We determine the pressure at which the band gap of ZnSe (zinc blende) reaches 1.304 eV within 0.008 eV, using PBEsol calculations in Quantum ESPRESSO. Calculations are available only at the following settings: 0, 1, 2 and 3 GPa.

An initial run at 0 GPa gives 1.241 eV. An extreme setting was tried first. Its result was too low, which leaves only the settings on one side of it. Of these, 1 GPa is run next and gives 1.299 eV. This lies within the tolerance, and the search ends.